The question is which of 10 crystals that contain zinc has an effective electron mass of 0.24 mₑ, to within 0.01 mₑ. We answer it with optB88-vdW calculations in SIESTA, one candidate at a time. Earlier calculations report the band gap of all candidates, and the table below summarises these values.

```json
[
  {"candidate": "MgZn5O6 (R3)", "band gap (eV)": 1.3},
  {"candidate": "ZnSiN2 (R-3m)", "band gap (eV)": 2.2},
  {"candidate": "ZnCdSe2 (P-3m1)", "band gap (eV)": 0.8},
  {"candidate": "ZnAl4CdO8 (F-43m)", "band gap (eV)": 3.2},
  {"candidate": "Mg2Zn2SeS3 (Amm2)", "band gap (eV)": 2.2},
  {"candidate": "Mg2ZnO3 (I4/mmm)", "band gap (eV)": 2.5},
  {"candidate": "Zn3SeS2 (P3m1)", "band gap (eV)": 1.4},
  {"candidate": "Zn2SiO4 (Cmmm)", "band gap (eV)": 1.8},
  {"candidate": "MgZnO2 (P-4m2)", "band gap (eV)": 2.1},
  {"candidate": "MgZnO2 (P-6m2)", "band gap (eV)": 1.3}
]
```

The choice follows a trend from earlier results for crystals that contain zinc: those with a larger band gap mostly show a larger effective electron mass.

1. The first candidate, MgZn5O6, gives 0.20 mₑ.
2. The value falls short of the target, and we choose Zn2SiO4, whose band gap is larger at 1.8 eV. It gives 0.24 mₑ.

This crystal meets the requirement, and no further candidates need checking.